We want the volume per atom of Si2GeSn (R3m) to come to 24.712 Å³, give or take 0.020 Å³, and we look for the strain along [0001] under uniaxial stress that does this. Each run is a PBE calculation in VASP 6.6.1. Only -1, -0.5, 0, +0.5 and +1 % can be chosen as settings for a run.

The starting run at 0 % comes out at 24.790 Å³.
So far the result is too high. We know that stretching a crystal usually gives it more volume, and this tells us which side to move to. The next setting is -1 %, and it gives 24.639 Å³.
Drawing a straight line through the last two points, we expect the target at about -0.52 %. At -0.5 %, the nearest setting we can use, the result is 24.715 Å³.
This is close enough to 24.712 Å³, so the search is complete after three runs.